### Uniaxial stress of CdAg3 (P6_3/mmc) as a function of strain along [0001] under uniaxial stress

The question is what strain along [0001] under uniaxial stress brings the uniaxial stress of CdAg3 (P6_3/mmc) to -0.99 GPa, give or take 0.20 GPa. It is settled by PBEsol calculations in VASP. Runs are possible only at -1.5, -0.75, +0.75 and +1.5 %.

Starting at +0.75 %, the value comes out at 1.14 GPa.

So far the result is too high. It is known that more stretching needs more tensile stress. The search therefore moves to -0.75 %, which gives -0.99 GPa. That meets the target of -0.99 GPa within the tolerance, so no further runs are needed.